The question is which of 11 films with (001) faces has an ionisation energy of 5.13 eV, to within 0.09 eV. To answer it, we calculate the ionisation energy candidate by candidate, using PBEsol in ABINIT. Earlier calculations give us the band gap of every candidate, listed here:

<table>
<tr><th>candidate</th><th>crystal structure</th><th>film</th><th>band gap (eV)</th></tr>
<tr><td>ScInN2(001)</td><td>I4_1/amd</td><td>6.8 Å</td><td>0.171</td></tr>
<tr><td>CaS(001)</td><td>rock salt</td><td>8.5 Å</td><td>2.361</td></tr>
<tr><td>CsI(001)</td><td>–</td><td>8 Å, Cs at the surface</td><td>4.008</td></tr>
<tr><td>TiO2(001)</td><td>–</td><td>7 Å, O at the surface</td><td>1.582</td></tr>
<tr><td>TlI(001)</td><td>–</td><td>8 Å, Tl at the surface</td><td>2.986</td></tr>
<tr><td>LiAlO2(001)</td><td>P4_12_12</td><td>7.8 Å</td><td>3.750</td></tr>
<tr><td>BaTiAg2Se4(001)</td><td>I222</td><td>12.6 Å</td><td>0.722</td></tr>
<tr><td>BaTiS4(001)</td><td>C2/c</td><td>11.1 Å</td><td>1.189</td></tr>
<tr><td>ZrHfO4(001)</td><td>P2_1/c</td><td>5.4 Å</td><td>3.583</td></tr>
<tr><td>Sc4InN5(001)</td><td>I4/m</td><td>6.8 Å</td><td>1.154</td></tr>
<tr><td>LiI(001)</td><td>rock salt</td><td>5.9 Å</td><td>4.236</td></tr>
</table>

We can use a trend seen in earlier results for films with (001) faces. Those with a larger band gap mostly have a higher ionisation energy, which tells us where to look.

First we calculate TlI(001) and get an ionisation energy of 5.85 eV. We are above the target, which points to a smaller band gap. The next candidate is TiO2(001), with a band gap of 1.582 eV, and it gives 6.25 eV. The value for TiO2(001) went the wrong way, even though its band gap suggested otherwise. So the band gap is not all that counts, and we continue. We are above the target, which points to a smaller band gap. The next candidate is BaTiAg2Se4(001), with a band gap of 0.722 eV, and it gives 5.07 eV. We have found our crystal, so the search is finished.